The share of In replaced by Al is sought at which GaInSb2 (Cm) has a mean nearest-neighbour distance of 2.7383 Å, with a tolerance of 0.0030 Å. Calculations with MACE-MPA-0 in MACE decide the question. Only the settings 0, 25, 50, 75 and 100 % can be computed.

The search begins at 100 %, where the value obtained is 2.6828 Å. With 50 %, the next run gives 2.6982 Å. This setting was chosen because the first run, made at the outermost available setting, gave a value below the target, which leaves settings on one side only. The last step moved in the right direction but not far enough, so the next run is at 25 %, further on. It gives 2.7146 Å. The change was in the correct direction but too small. Continuing to 0 % gives 2.7382 Å. With this result the target of 2.7383 Å is reached within the tolerance, and the search stops.